The target is a mean nearest-neighbour distance of 1.877 Å for IrWO5 (Amm2), with a tolerance of 0.001 Å. The setting to be varied is the strain along [010] under uniaxial stress. All runs use r2SCAN in the unnamed plane-wave code. Calculations are available only at the following settings: -2, -1, 0, +1 and +2 %.

We begin at 0 %. The result is 1.886 Å. The current value is too high. We recall that stretching a crystal usually moves its atoms apart. This points to -2 % as the next setting, and the calculation gives 1.877 Å. The result is close enough to 1.877 Å. The search is complete after two runs.